The aim was to find, among 13 crystals of four elements, a crystal whose effective hole mass is 0.72 mₑ to within 0.07 mₑ. Each candidate was calculated separately using PBE in CP2K 2026.2. These values refer to structures relaxed beforehand with PBEsol.

From earlier calculations, the band gap is already available for all candidates:

```
candidate	structure	band gap (eV)
Ga2B2PN3	Amm2	0.564
Cs4Sn3PbF12	Im-3m	1.647
MgZn6CdO8	Cm	0.851
LaScNb2O8	I-4	3.451
Zn2SiGeN4	Pc	2.730
ZrHfPb2O6	I4/m	2.102
Zr2TiGe3O9	Amm2	2.451
Li2VBiO6	R3	1.153
NaTlPb2I6	P4/mmm	1.191
KNaTeO3	P3	3.426
Al3Ga2InP6	Pm	1.560
K9Te3HF2	P-3m1	2.910
LuScSi2O7	C2	4.757
```

The choice of the next candidate is guided by earlier results for crystals of four elements, in which a larger band gap mostly coincided with a larger effective hole mass.

For the first candidate, KNaTeO3, the effective hole mass comes out as 1.80 mₑ.

The value is too high. Moving to a smaller band gap, the next candidate was ZrHfPb2O6, with 2.102 eV, and it gave 0.72 mₑ.

That matches the target of 0.72 mₑ, so this crystal is the one looked for.